Finding the share of Na replaced by Cs that gives NaI (rock salt) the longitudinal speed of sound we want

At what share of Na replaced by Cs does the longitudinal speed of sound of NaI (rock salt) reach 2.454 km/s, to within 0.040 km/s? In this example we answer that question with PBEsol calculations in VASP. Runs are possible at 0, 25, 50, 75 and 100 %, and at no other settings in between or beyond these.

A first run at 50 % returns 2.300 km/s. We are below the target, and we cannot tell from one result which way to go. A run at 75 % gives 2.147 km/s. The last two runs define a straight line, which crosses the target near 25 %. The closest setting on offer is 25 %. It gives 2.470 km/s. That falls within the tolerance, and the search is complete.